Which of these 10 crystals that contain cobalt has a density of 8.181 g/cm³? We accept anything within 0.200 g/cm³ and check candidates one by one with MEAM calculations in LAMMPS 22 Jul 2025. For every candidate we already know the mean atomic mass, listed below.

\begin{tabular}{lrr}
\hline
candidate & structure & mean atomic mass (u) \\
\hline
Al8Co3 & C2/m & 35.7 \\
Al2CoNi & P2/m & 42.9 \\
Al3Co & P-6m2 & 35.0 \\
Co2Ni3 & Immm & 58.8 \\
FeCo2Ni2 & C2/m & 58.2 \\
Co3Ni & Cu3Au type & 58.9 \\
MnFe2Co2 & C2/m & 56.9 \\
Al7Co & Pmmm & 31.0 \\
Co3Cu4 & R-3m & 61.6 \\
Fe4Co3 & R3 & 57.2 \\
\hline
\end{tabular}

We can use a trend from earlier results: among crystals that contain cobalt, the mean atomic mass and the density mostly rise together. So when the density should be higher, we pick a candidate whose mean atomic mass is higher. Starting with Co3Cu4, the density is 8.795 g/cm³. The result exceeds the target, so a lower mean atomic mass is needed. FeCo2Ni2 has 58.2 u and gives 8.618 g/cm³. The result exceeds the target. The next choice, MnFe2Co2, has a lower mean atomic mass of 56.9 u and gives 8.194 g/cm³. This is the crystal we were looking for, so the search ends here.